Selection by heat capacity at 300 K from crystals that contain scandium

I ask which of 9 crystals that contain scandium has a heat capacity at 300 K of 23.89 J/(K·mol of atoms), within 0.20 J/(K·mol of atoms), and calculate the heat capacity at 300 K for one candidate at a time with PET-OMAD-S in UPET. The table below gives the known mean atomic mass of all candidates.

<table>
<tr><th>candidate</th><th>mean atomic mass (u)</th></tr>
<tr><td>ScAl (CsCl type)</td><td>36</td></tr>
<tr><td>Cs2NaScF6 (Fm-3m)</td><td>45</td></tr>
<tr><td>ScCuSn (half-Heusler)</td><td>76</td></tr>
<tr><td>ScAu4 (I4/m)</td><td>167</td></tr>
<tr><td>ScB2 (P6/mmm)</td><td>22</td></tr>
<tr><td>YSc2N3 (P-3m1)</td><td>37</td></tr>
<tr><td>ScAl3 (Cu3Au type)</td><td>31</td></tr>
<tr><td>Sc4Bi3Sb (Pm-3m)</td><td>116</td></tr>
<tr><td>LaScO3 (P-6m2)</td><td>46</td></tr>
</table>

I choose candidates with the help of earlier results for crystals that contain scandium: in these, the mean atomic mass and the heat capacity at 300 K mostly rise together, so a higher mean atomic mass points to a higher heat capacity at 300 K.

I start with Sc4Bi3Sb and obtain 24.48 J/(K·mol of atoms).

Since the result lies above the target, I choose a candidate with a lower mean atomic mass. It is ScCuSn (76 u), and the result is 24.00 J/(K·mol of atoms).

The search is complete after two runs, since this is the crystal sought.